Question for this entry: at which isotropic strain does the energy above the undeformed crystal of Cu (fcc) come to 51 meV/atom (within 3 meV/atom)? I answer it with r2SCAN runs in the unnamed plane-wave code. Runs are possible at -3, -2.5, -2, -1.5, -1 and -0.5 % and at no other setting.

Run 1 at -1 %: 5 meV/atom. The current value is too low, and the energy rises as the crystal is deformed further. That points me to -1.5 %, which came out at 13 meV/atom. Closer, but not there yet. Going further in the same direction, -2.5 % gives 36 meV/atom. Right direction, not far enough. Next is -3 %, further on, which gives 53 meV/atom. That matches 51 meV/atom within tolerance. Done.